## Finding the biaxial strain in the (0001) plane that gives Ga3InO6 (R3) the wanted band gap

We want to find the biaxial strain in the (0001) plane at which Ga3InO6 (R3) has a band gap of 2.027 eV, within 0.050 eV. The runs are done with LDA in Quantum ESPRESSO. Keep in mind that calculations are available only at -1.5, 0, +1.5 and +3 %, so the answer has to be one of these settings.

The first run, at 0 %, gives 2.368 eV. This is too high, and one run does not tell us which way to go. A second run at +3 % gives 1.873 eV. Drawing a straight line through the last two results, we expect the target at about +2.1 %. The nearest setting we can use is +1.5 %, and it gives 2.141 eV. Between +1.5 % and +3 % there is no further setting to try, and neither of them is within the tolerance of the target, which lies between their results. The best we can report is +1.5 %, giving 2.141 eV. If we draw a straight line between the two results, it crosses 2.027 eV near +2.1 %.